# Finding a crystal with a chosen electron affinity among sheets that contain selenium

There are 10 sheets that contain selenium to choose from. We look for one with an electron affinity of 5.152 eV, within 0.050 eV. The electron affinity is calculated with PBEsol in Quantum ESPRESSO 7.5, one candidate at a time.

The table below lists the band gap of each candidate from earlier calculations.

| candidate | band gap (eV) |
|---|---|
| HfPtSe2S2 | 0.50 |
| ScSb2Se4Br | 0.93 |
| Zr2Hf4Se11S | 0.43 |
| Sc2ZnSe4 | 0.99 |
| SnSeO4 | 3.36 |
| GeSe2 | 0.00 |
| MgSc2Se4 | 1.45 |
| GeSnSe4 | 0.22 |
| Pt2SnTe2Se2S2 | 1.27 |
| Zr2Hf4Se7S5 | 0.63 |

Among sheets that contain selenium, a larger band gap mostly goes with a smaller electron affinity. This is known from earlier results. It guides the choice of candidates.

We start with SnSeO4. The result is 4.529 eV. The result is below the target. The next candidate should have a smaller band gap. We take MgSc2Se4, whose band gap is 1.45 eV. It gives 4.185 eV. The result for MgSc2Se4 moved away from the target. This goes against the rule of thumb. So the band gap is not all that counts. We continue the search. We are below the target. Next is GeSe2, with a smaller band gap of 0.00 eV. Its result is 5.853 eV. Draw a straight line through the last two points. It meets the target at a band gap of about 0.61 eV. We take Zr2Hf4Se7S5, with 0.63 eV, which gives 5.167 eV. The tolerance is met. We have found the crystal we were looking for.